# Selecting from films that contain arsenic by their ionisation energies

Which of 16 films that contain arsenic has an ionisation energy of 5.083 eV, within 0.030 eV? To find out, the ionisation energy is calculated with PBEsol in Quantum ESPRESSO for one candidate at a time.

Values of the band gap, known from earlier calculations, are available for all candidates and are gathered below.

| candidate | crystal structure | film | band gap (eV) |
|---|---|---|---|
| AlGa2In2As5(11-20) | R3m | 8.3 Å | 1.0 |
| Al6SbAsP4(010) | Cm | 17.9 Å | 0.5 |
| GaIn2AsN2(11-20) | P3m1 | 7.2 Å | 0.3 |
| AlInAsP(11-20) | R3m | 8.2 Å | 1.2 |
| AlGa2As2P(100) | I-4m2 | 5.9 Å | 0.2 |
| In3As2P(11-20) | P3m1 | 4.3 Å | 1.6 |
| Al2B3As5(11-20) | R3m | 3.6 Å | 1.5 |
| Ga4CdAs4S(11-20) | R3m | 6.0 Å | 0.5 |
| AlInAs2(100) | Pmn2_1 | 4.2 Å | 1.6 |
| Cd2As2O7(110) | C2/m | 16.4 Å | 1.8 |
| Al4As3P(10-10) | – | 14 Å, P at the surface | 1.5 |
| In3AsPN(100) | Imm2 | 4.0 Å | 0.4 |
| Al2In2BAs5(010) | Cm | 7.9 Å | 0.8 |
| InAs(10-10) | wurtzite | 14.9 Å | 0.4 |
| AlIn4As5(11-20) | R3m | 8.5 Å | 1.0 |
| B2AsN(010) | C2/m | 6.6 Å | 0.4 |

Previous results for films that contain arsenic indicate that a larger band gap mostly comes with a higher ionisation energy. Candidates are chosen with this in mind.

Calculated first, GaIn2AsN2(11-20) has an ionisation energy of 4.745 eV. This is too low, so a crystal with a larger band gap comes next: Al6SbAsP4(010), with 0.5 eV. It gives 5.094 eV. The crystal sought is therefore this one, found within the tolerance of the target after two runs.